We look for the strain along [100] under uniaxial stress that brings the volume per atom of ZnWO4 (P2/c) to 11.67 Å³, with a tolerance of 0.01 Å³, using MACE-MPA-0 calculations in MACE 0.3.16. The runs are restricted to -1.5, -0.75, 0, +0.75 and +1.5 %, and no other settings can be used.

Starting at +0.75 %, we obtain 11.63 Å³.

The current value is too low, and stretching a crystal usually gives it more volume. This points towards +1.5 %, where the result is 11.67 Å³.

That is within the tolerance, so the search finishes after two runs.